**Setting the density of MoN (P6_3mc) through the biaxial strain in the (0001) plane**

The task is set for MoN (P6_3mc). At which biaxial strain in the (0001) plane does its density come to 9.041 g/cm³, within 0.020 g/cm³? Calculations with SevenNet-l3i5 in SevenNet are used to answer this. Runs are possible only at -3.6, -2.4, -1.2 and 0 %.

First, −2.4 % is tried. It gives 9.177 g/cm³. 0 % is chosen next. The reason is that the current value is too high and stretching a crystal usually lowers its density. The run at 0 % gives 8.900 g/cm³. By a linear estimate, about −1.2 % is needed. This is rounded to −1.2 %. There, 9.033 g/cm³ is obtained. With this, the tolerance is met after three runs. No further runs are made.

The runs are collected in the table below. They are given in the order in which they were carried out.

| strain (%) | density (g/cm³) |
|---|---|
| −2.4 | 9.177 |
| 0 | 8.900 |
| −1.2 | 9.033 |